**Finding the biaxial strain in its plane that gives MoTe2 (single layer) the wanted film height**

The question here is at which biaxial strain in its plane the film height of MoTe2 (single layer) reaches 3.591 Å, within 0.004 Å. I answer it with calculations using PBE in CP2K 2026.2. The calculations can be set up at 0, +1.2, +2.4 and +3.6 %, and at no other settings.

At 0 % the result is 3.622 Å.
The starting point was the extreme setting, and the value it produced was too high. Because no setting lies further out, the remaining candidates are all on one side. Running +2.4 % gives 3.563 Å.
The straight line through the two latest points crosses the target at roughly +1.3 %. At +1.2 %, the nearest setting, the value is 3.592 Å.
This lies within the tolerance of the target, so the search ends here.